This search looks for the biaxial strain in the (0001) plane at which SrCeO3 (P3m1) has a density of 5.78 g/cm³, within 0.01 g/cm³. Each run uses PBE in VASP. Runs are available only at 0, +0.8, +1.6 and +2.4 %.

The first setting is +2.4 %. It gives 5.70 g/cm³. So far the result is too low. Because stretching a crystal usually lowers its density, the search moved to +1.6 %. That run gave 5.74 g/cm³. A straight line through the last two runs reaches the target at about +0.80 %. The nearest available setting is +0.8 %. It gives 5.78 g/cm³. The search finished after three runs. The last result is within the tolerance.